### Searching films with (10-10) faces for a chosen electron affinity

Our goal is an electron affinity of 4.40 eV, within 0.06 eV, among 10 films with (10-10) faces. We compute the electron affinity of one candidate after another with r2SCAN in GPAW. The structures come from an earlier relaxation with PBEsol.

Previous calculations supply the band gap for all candidates, which the table shows.

```
candidate        crystal structure                     film  band gap (eV)
CdSe(10-10)                      –  11 Å, Se at the surface            1.6
ZnTe(10-10)                      –   7 Å, Te at the surface            2.3
BP(10-10)                 wurtzite                   11.0 Å            0.7
GaN(10-10)                wurtzite                    8.3 Å            2.1
Sr2MgH5I(10-10)                  –    9 Å, I at the surface            2.6
Cd3TeSe2(10-10)                  –  11 Å, Te at the surface            1.1
Sn(10-10)                 P6_3/mmc          4.0 Å, H-capped            1.4
Li2HfF6(10-10)               P-31m                    4.3 Å            8.3
AlP(10-10)                wurtzite                    6.7 Å            2.1
ZnS(10-10)                wurtzite                   13.1 Å            2.8
```

For films with (10-10) faces, earlier results link a larger band gap to a smaller electron affinity in most cases. We let this steer the search.

We begin the search with Li2HfF6(10-10) and obtain 0.84 eV. That is too low, so we turn to a crystal with a smaller band gap: BP(10-10), with 0.7 eV. It gives 4.44 eV. With this crystal the search is complete after two runs, since it is the one we are looking for.